The task is to find the biaxial strain in the (100) plane at which SiO2 (P2_12_12_1) has a volume per atom of 14.738 Å³, to within 0.050 Å³. Calculations with PBE, run in Quantum ESPRESSO, are used for this. For this question, the available settings are -1.5, -0.75, 0, +0.75 and +1.5 % only.

A first calculation at 0 % gives 15.284 Å³. So far the value is too high. It is known that stretching a crystal usually gives it more volume. The search therefore moves to -1.5 %, with the result 14.769 Å³. The target is reached within the tolerance after two runs, and the search ends here.